The aim of this part of the work was to locate the strain along [0001] under uniaxial stress for which the minimum direct gap of Sc3BiO6 (R3) equals 3.040 eV within a tolerance of 0.004 eV. The calculations were carried out with PBEsol in VASP. Since runs are possible only at 0, +0.5, +1 and +1.5 %, the answer is restricted to these values.

At 0 %, the initial run gives 3.013 eV.

With the first run at the edge of the range giving too low a value, the search could continue in one direction only, and the run at +0.5 % then gave 3.041 eV.

This is close enough to the target of 3.040 eV to fall within the tolerance, which ended the search.

If one interpolates between the runs, the target of exactly 3.040 eV is reached near +0.482 %.